Search among films that contain sulfur for a specified electron affinity

The aim was to find which of 8 films that contain sulfur has an electron affinity of 4.0 eV to within 0.1 eV. Candidates were calculated one after another with SIESTA at the vdW-DF-C09 level. The atomic positions and cell parameters had been optimized with PBEsol before these calculations were performed. For each candidate, the band gap obtained in earlier calculations is summarized in the table below.

| candidate | crystal structure | film | band gap (eV) |
|---|---|---|---|
| Pb5Te2Se2S(11-20) | R3m | 6.6 Å | 0.55 |
| RbInS2(110) | I-42d | 5.2 Å | 2.85 |
| Cd5Te2SeS2(11-20) | R3m | 4.3 Å | 2.26 |
| CuAgS(100) | Cmcm | 7.8 Å | 1.57 |
| Mg2Si2SO5(100) | – | 12 Å, S at the surface | 2.52 |
| KCSN(010) | Pbcm | 9.9 Å | 4.21 |
| MgZn4Se4S(11-20) | R3m | 8.0 Å | 2.42 |
| CdPbSeS(11-20) | R3m | 8.2 Å | 1.30 |

Among films that contain sulfur, a larger band gap has been found in earlier results to go mostly with a smaller electron affinity, and the selection was guided accordingly. For RbInS2(110), the first candidate, the electron affinity was calculated as 1.8 eV. This result is too low, so a crystal with a smaller band gap was chosen next: Pb5Te2Se2S(11-20), whose band gap is 0.55 eV. It gave 4.0 eV. This crystal matches the target of 4.0 eV within the tolerance and was accordingly taken as the result of the search.